Finding the biaxial strain in the (0001) plane at which Al3Ga3AsP5 (P3m1) reaches a target volume per atom

The task is to find the biaxial strain in the (0001) plane at which Al3Ga3AsP5 (P3m1) has a volume per atom of 20.618 Å³, to within 0.030 Å³. Calculations with PBEsol, performed in VASP 6.6.1, provide the answer. Each run must use one of the following settings: -0.5, 0, +0.5 and +1 %.

Starting at 0 %, the value comes out as 20.679 Å³.

It is known that stretching a crystal usually gives it more volume. With the present value too high, the search therefore continues with -0.5 %, and the result is 20.518 Å³. The search ends without a setting that meets the tolerance. Between the neighbouring settings -0.5 % and 0 % the result passes the target of 20.618 Å³, yet both results lie outside the tolerance. The best available is 0 %, which gives 20.679 Å³, and a straight-line estimate puts the target at about -0.19 %.